Finding a crystal with a chosen formation energy among crystals of space group P2_1/c

The task is to find, among 13 crystals of space group P2_1/c, a crystal with a formation energy of -0.462 eV/atom to within 0.060 eV/atom. Each candidate is calculated in turn with PBEsol in GPAW 26.7.0. The candidates and their known mean atomic mass are listed below.

| candidate | mean atomic mass (u) |
|---|---|
| IrCS4 | 55.4 |
| CsHSO4 | 32.9 |
| HgPdO2 | 84.8 |
| WSe3 | 105.2 |
| HfSnO4 | 60.2 |
| IrWO4 | 73.3 |
| LuScAl2Se6 | 74.8 |
| CrPbO4 | 53.9 |
| Ti2SiGe | 49.1 |
| Ag2BiS3 | 86.8 |
| CsGaSe3 | 87.9 |
| SrGa2As2 | 75.4 |
| PdPtAs4 | 100.2 |

For crystals of space group P2_1/c, earlier results indicate that the formation energy is mostly higher where the mean atomic mass is higher, and the search made use of this. For the first candidate, CrPbO4, the calculation gives -1.668 eV/atom. With the result too low, the search moves to Ag2BiS3, whose mean atomic mass of 86.8 u is higher, and obtains -0.157 eV/atom. A straight line through the last two results puts the target at a mean atomic mass of about 80.2 u. Of the remaining candidates, HgPdO2 comes closest (84.8 u), and it gives -0.422 eV/atom. Its value matches the target of -0.462 eV/atom within the tolerance, so this crystal is the one the search was looking for.